# Tuning the lattice parameter c of Y2O3 (P-3m1) by varying the share of O replaced by As

I wanted to know at which share of O replaced by As the lattice parameter c of Y2O3 (P-3m1) would come to 5.918 Å, within 0.007 Å. This was worked out with PET-OMat-S calculations in UPET. Calculations could be done only for the settings 0, 3.7, 5.56 and 11.11 %, and no values between or beyond these were available.

A first run was made at 5.56 %. It gave 5.974 Å.

The value was above the target. Since one run could not show the direction, a second run was made at 11.11 %, which gave 6.151 Å.

A linear estimate based on the last two runs gave about 3.8 %. The run at the nearest available setting, 3.7 %, gave 5.940 Å.

The change went the right way but fell short of the target, so I went further, to 0 %. It gave 5.904 Å.

The results for 0 % and 3.7 %, two neighbouring settings, bracketed 5.918 Å, but neither was close enough. The search therefore ended without a match. 0 % was the closest, giving 5.904 Å, and a straight line between the two points crossed the target near 1.4 %.